At which share of Ag replaced by Hg does the lattice parameter c of GaAgO2 (R-3m) reach 19.0357 Å, within 0.0200 Å? We answer this with calculations using r2SCAN in VASP. Runs are available at 0, 7.69, 14.29 and 25 % and at no other settings.

To begin, we try 0 %. The result is 18.6330 Å. The value from the first run, made at the end of the range, is too low. The remaining settings all lie on one side, so 7.69 % comes next. It yields 18.7544 Å. Drawing a straight line through the last two results, we expect the target near 25.5 %. We run at 25 %, the closest setting we can use, and get 19.0461 Å. That is within the tolerance, and no further runs are needed.